## Target mean nearest-neighbour distance for PdPb2 (I4/mcm): search over thickness of a film with (101) faces

Task: find the thickness of a film with (101) faces at which the mean nearest-neighbour distance of PdPb2 (I4/mcm) reaches 2.8930 Å, within 0.0030 Å. Each run calculates the mean nearest-neighbour distance with MACE-MPA-0 in MACE. Calculations can be run at 4.5, 6.8, 9.1 and 11.3 Å and at no other settings.

At 4.5 Å, the first calculation gives 2.8266 Å. The first run was made at an end of the range, and its value falls short of the target. This leaves settings on one side only, and 9.1 Å, run next, gives 2.8768 Å. The direction was right but the step too short. Going further, to 11.3 Å, gives 2.8918 Å. With this result inside the tolerance, the search for 2.8930 Å is complete.